Here is the search for a minimum direct gap of 2.37 eV, within 0.10 eV, among 12 crystals that contain nitrogen. The minimum direct gap was calculated for one candidate at a time, with LDA in ABINIT.

From earlier calculations, the volume per atom of each candidate is as follows:

\begin{tabular}{lrr}
\hline
candidate & structure & volume per atom (Å³) \\
\hline
BN & rock salt & 5.189 \\
InAlN2 & R3m & 12.521 \\
InAlN2 & P-6m2 & 12.248 \\
ScAlB2N4 & P3m1 & 8.734 \\
Sc2AlN3 & P-3m1 & 9.932 \\
Y2BrNF2 & P-6m2 & 16.808 \\
ScAl2In3N6 & P31m & 13.087 \\
AlN & zinc blende & 10.171 \\
GaAlN2 & Pm & 10.598 \\
AlBN2 & R-3m & 6.606 \\
YAlIn2N4 & Cmmm & 11.595 \\
Mg3AsN & Pm-3m & 14.402 \\
\hline
\end{tabular}

For crystals that contain nitrogen, previous results suggest that where the volume per atom is larger, the minimum direct gap is mostly smaller. I let that guide the search.

The first candidate was YAlIn2N4, with a minimum direct gap of 0.65 eV. The value falls short, which calls for a smaller volume per atom. ScAlB2N4, with 8.734 Å³, gave 1.84 eV. Fitting a straight line to the last two results gives a volume per atom of 7.460 Å³ or so for the target. Among the rest, AlBN2 (R-3m) is closest at 6.606 Å³, and its value came to 3.72 eV. No luck, I'm sorry to say. The search is done, and whilst the results and the guiding rule suggest a volume per atom somewhere from 6.606 Å³ to 8.734 Å³, there isn't an untried candidate within those bounds. Of everything tested, ScAlB2N4 came nearest, at 1.84 eV.